## Finding the biaxial strain in the (001) plane that gives AgI (zinc blende) a chosen in-plane stress

In this part I wanted to find out at which biaxial strain in the (001) plane the in-plane stress of AgI (zinc blende) reaches 0.5 GPa, within 0.1 GPa. To answer this I ran calculations with GFN1-xTB in tblite 0.8.0. Only -3, -1.5, +1.5 and +3 % could be used as settings in my runs.

The first calculation was at −1.5 %, and the result was −0.5 GPa.

The value so far was too low. Since more stretching needs more tensile stress, I moved to +3 %, which gave 0.9 GPa.

A linear estimate from the last two runs put the target at about +1.7 %. I could not use that value exactly, so I ran +1.5 % instead and obtained 0.5 GPa.

That is close enough to the target of 0.5 GPa, and the search ended after three runs.